**Search among crystals of space group P3m1 that contain selenium by Young's modulus**

Among 11 crystals of space group P3m1 that contain selenium, the aim is a Young's modulus of 34.5 GPa within 3.0 GPa. Candidates are calculated one after another with PBE+D3(BJ) in VASP. From earlier calculations, the volume per atom of every candidate is already known, as listed below.

| candidate | volume per atom (Å³) |
|---|---|
| WMoSe2S2 | 18.487 |
| Ga3InSeS3 | 23.389 |
| Hf2TeSeS2 | 23.938 |
| ZrTeSe | 26.461 |
| Hf4SeS7 | 21.908 |
| HfTeSe | 26.470 |
| Al4Te2SeS | 26.550 |
| GaIn3TeSe3 | 29.454 |
| Mo2SeS3 | 17.843 |
| TiTeSe | 22.968 |
| NbWTeSe3 | 21.573 |

Since earlier results for crystals of space group P3m1 that contain selenium show a lower Young's modulus mostly where the volume per atom is larger, the candidates are chosen with this in mind.

The first candidate is HfTeSe, with a Young's modulus of 57.8 GPa. Too high. Moving to a larger volume per atom, the next choice is GaIn3TeSe3 (29.454 Å³), which yields 36.2 GPa. That is close enough to 34.5 GPa, so the search stops after two runs.